At which biaxial strain in the (0001) plane does the volume per atom of Ga8Se5S3 (P3m1) come to 23.2 Å³, within 0.1 Å³? Calculations with MACE-MPA-0+D3(BJ) in MACE 0.3.16 answer this. No values are stored for settings other than -4.5, -3, -1.5 and 0 %.

A first calculation at -3 % yields 22.6 Å³.

It is known that stretching a crystal usually gives it more volume. With the current value too low, the next setting is 0 %, and it gives 23.7 Å³.

Drawing a straight line through the last two results puts the target near -1.4 %. The closest setting on offer, -1.5 %, gives 23.2 Å³.

With the target of 23.2 Å³ met within the tolerance, the search ends.